The question is which of 11 crystals of three elements reaches a volume per atom of 11.61 Å³, to within 0.80 Å³. Each candidate is calculated separately with r2SCAN, using VASP 6.6.1. The mean atomic mass is known for all candidates and is given below.

```
candidate  structure  mean atomic mass (u)
NiSbS          P2_13                  70.8
K2PtCl4       P4/mmm                  59.3
In3SbAs2          Cm                 102.7
Mg3Se2S        P-3m1                  43.8
ZnGeO3          Pnma                  37.2
NbAsP           C2/m                  66.3
Ti2AlCu       P2_1/m                  46.6
WSiO4           Pnc2                  46.0
In2Bi3Sb       P-6m2                 163.1
WSiSn             Cm                 110.2
HfGe2N4           Pm                  54.3
```

To decide which candidate to try, we use what is known about crystals of three elements. Earlier results show that those with a higher mean atomic mass mostly have a larger volume per atom.

Candidate 1 is In3SbAs2, with a calculated volume per atom of 30.71 Å³. The value exceeds the target, so a crystal with a lower mean atomic mass comes next. For ZnGeO3, with 37.2 u, the result is 9.31 Å³. From the last two results, a straight line points to a mean atomic mass near 44.2 u. Mg3Se2S is nearest among those left, with 43.8 u, and gives 19.41 Å³. The search stops after three runs without a result. According to the results so far and the guiding rule, the mean atomic mass of the wanted crystal should lie between 37.2 u and 43.8 u. No candidate left untried lies within this interval. The closest value came from ZnGeO3: 9.31 Å³.